I ran PBEsol in VASP to find the biaxial strain in the (10-10) plane at which Ga2SbAs (R3m) reaches a density of 5.38 g/cm³. The tolerance was 0.01 g/cm³. The settings available to me are -1, 0, +1 and +2 %, and nothing in between.

I started at 0 %. That gives 5.45 g/cm³. Right now the value is too high. Since stretching a crystal usually lowers its density, I moved to +2 %. The value there is 5.30 g/cm³. Drawing a straight line through the last two points puts the target near +0.9 %. The nearest setting I can use is +1 %. It gives 5.38 g/cm³. That is close enough to the target of 5.38 g/cm³, and I stopped there.

I have put every run in the table below, in order.

| strain (%) | density (g/cm³) |
|---|---|
| 0 | 5.45 |
| 2 | 5.30 |
| 1 | 5.38 |